For a set of 14 crystals of two elements, a candidate with a shear modulus of 37.9 GPa, within 3.0 GPa, was sought. The calculations were performed with SevenNet and SevenNet-0, one candidate at a time. For each candidate, the volume per atom obtained in earlier calculations is summarized in the table below.

```
candidate    structure  volume per atom (Å³)
Ni2Mo         P6_3/mmc                  12.1
BeTe       zinc blende                  22.8
V3Sb7            Im-3m                  22.4
Co3Pd       Cu3Au type                  12.1
Si15C             Amm2                  18.9
GeSn       zinc blende                  30.0
Ta6Nb              R-3                  18.3
CoCu         CsCl type                  11.5
NiGe         CsCl type                  12.8
NbO2            rutile                  12.2
TiO2              Pa-3                   9.7
FeCo3             P2/m                  10.6
Ni3Pd             Pmmm                  12.1
PdSb3             Im-3                  27.0
```

Candidates were selected with the help of earlier results for crystals of two elements, which show that a larger volume per atom mostly coincides with a lower shear modulus.

For Ni2Mo, the first candidate, the shear modulus was calculated as 68.6 GPa. As the value was too high, Si15C was taken next because of its larger volume per atom of 18.9 Å³. A value of 42.0 GPa was obtained. This result is too high, so a crystal with a larger volume per atom was chosen next: V3Sb7, whose volume per atom is 22.4 Å³. It gave 19.7 GPa. The search was ended without a match after three runs. From the results obtained and the rule used to guide the search, the wanted crystal would be expected to have a volume per atom between 18.9 Å³ and 22.4 Å³, but none of the untried candidates falls within this interval. The closest value was found for Si15C, at 42.0 GPa.